We calculate the ionisation energy of 12 films with (11-20) faces one after another, with PBE in CP2K 2026.2, until one lands within 0.08 eV of 4.79 eV. A prior relaxation with PBEsol supplies the structures used here.

Each candidate already has a calculated band gap. The values are these:

<table>
<tr><th>candidate</th><th>crystal structure</th><th>film</th><th>band gap (eV)</th></tr>
<tr><td>Li2NbBiO6(11-20)</td><td>R-3</td><td>5.2 Å</td><td>1.36</td></tr>
<tr><td>Al4InAs3P2(11-20)</td><td>R3m</td><td>4.0 Å</td><td>2.00</td></tr>
<tr><td>Al2AsP(11-20)</td><td>R3m</td><td>15.8 Å</td><td>1.09</td></tr>
<tr><td>AlBN2(11-20)</td><td>P3m1</td><td>7.1 Å</td><td>2.48</td></tr>
<tr><td>ZnHgSeS(11-20)</td><td>R3m</td><td>8.1 Å</td><td>1.25</td></tr>
<tr><td>Ga3SbAs2(11-20)</td><td>P3m1</td><td>8.2 Å</td><td>0.83</td></tr>
<tr><td>ScAlGaN3(11-20)</td><td>P3m1</td><td>6.4 Å</td><td>1.95</td></tr>
<tr><td>Ga5Sb2As2P(11-20)</td><td>R3m</td><td>8.2 Å</td><td>0.80</td></tr>
<tr><td>ZnSiN2(11-20)</td><td>R3m</td><td>9.2 Å</td><td>1.27</td></tr>
<tr><td>Si3Ge(11-20)</td><td>R3m</td><td>11.6 Å, H-capped</td><td>1.07</td></tr>
<tr><td>GeSnTe2(11-20)</td><td>R3m</td><td>6.4 Å</td><td>0.36</td></tr>
<tr><td>Na2TaNbO6(11-20)</td><td>R-3</td><td>11.0 Å</td><td>2.81</td></tr>
</table>

The choice follows a trend seen in earlier results for films with (11-20) faces. Those with a larger band gap mostly have a higher ionisation energy.

The candidate Li2NbBiO6(11-20) goes first and gives 6.89 eV. That is too high, so the next candidate has a smaller band gap: GeSnTe2(11-20), at 0.36 eV. It gives 4.31 eV. The last two results, joined by a straight line, call for a band gap near 0.55 eV. Among the candidates left, Ga5Sb2As2P(11-20) at 0.80 eV comes nearest and gives 4.78 eV. That is within the tolerance, so this crystal is the one sought. The search stops here.